Search over share of P replaced by As for a chosen mean nearest-neighbour distance in NbP (I4_1md)

Question: at which share of P replaced by As does the mean nearest-neighbour distance of NbP (I4_1md) reach 2.6069 Å, within 0.0040 Å? Answered by calculations with PET-OMAD-S in UPET. Settings that can be run are limited to 0, 25, 62.5, 87.5 and 100 %.

Initial setting 62.5 %. Result: 2.5535 Å. Too low. One run does not show which way to go, so a second run at 100 %: 2.6042 Å. That meets the target 2.6069 Å within tolerance. Search stopped after two runs.